### Screening crystals of space group R-3 that contain oxygen by maximum atomic spin moment

Which of the 10 crystals of space group R-3 that contain oxygen has a maximum atomic spin moment of 4.2 μB, give or take 0.2 μB? I checked one candidate at a time with PBE calculations in Quantum ESPRESSO.

For each candidate, the mean nearest-neighbour distance is known from previous calculations:

```
candidate   mean nearest-neighbour distance (Å)
LiFePO4                                    1.67
Rb2LiOs2O6                                 2.18
Sr2LaFeO6                                  2.07
MgFeO3                                     1.92
NbCu2BiO6                                  1.95
MnFeC2O6                                   1.47
Ti2MnCdO6                                  1.95
AlFeBi2O6                                  2.04
K2LiOs2O6                                  2.16
VMnO3                                      1.92
```

Among crystals of space group R-3 that contain oxygen, a larger mean nearest-neighbour distance has mostly gone with a smaller maximum atomic spin moment in earlier results. That steered which candidate I picked next.

Starting with Rb2LiOs2O6, I got a maximum atomic spin moment of 0.2 μB.

Since the result was too low, I moved to a crystal with a smaller mean nearest-neighbour distance, LiFePO4 (1.67 Å), and got 3.3 μB.

A straight line through the last two results puts the target at a mean nearest-neighbour distance of about 1.52 Å. Of the candidates left, MnFeC2O6 comes nearest (1.47 Å), and it gave 4.2 μB.

That matches the target of 4.2 μB, so the search among the crystals ended here after three runs.